### Which of the crystals of space group Fddd reaches a given volume per atom

Which of 8 crystals of space group Fddd has a volume per atom of 10.101 Å³, within 0.100 Å³? We calculate the volume per atom with MACE-MPA-0+D3(BJ) in MACE, one candidate after another.

The table below lists the known mean atomic mass of every candidate.

| candidate | mean atomic mass (u) |
|---|---|
| K3Ca2SbO6 | 35 |
| Li2SO4 | 16 |
| Ag2SO4 | 45 |
| Au2SO4 | 70 |
| Na2SeO4 | 27 |
| Hg2SiO4 | 70 |
| Rb2Pd3Se4 | 90 |
| Hg2GeO4 | 77 |

Earlier results establish a rule that holds for crystals of space group Fddd: the mean atomic mass and the volume per atom mostly rise together. This rule steers the search.

The search starts at Hg2SiO4, whose volume per atom is 14.589 Å³.

Since the result is too high, the next candidate has a lower mean atomic mass. We choose Ag2SO4 (45 u) and obtain 13.977 Å³.

The value exceeds the target, so we move to Na2SeO4, whose mean atomic mass of 27 u is lower. It gives 14.041 Å³.

The rule of thumb fails for Na2SeO4, whose result moves away from the target. Other factors besides the mean atomic mass play a part. We continue with Li2SO4, whose mean atomic mass is lower at 16 u, because the last result is too high. This yields 10.043 Å³.

The value lies within the tolerance, so this is the crystal in question and no further candidates need checking.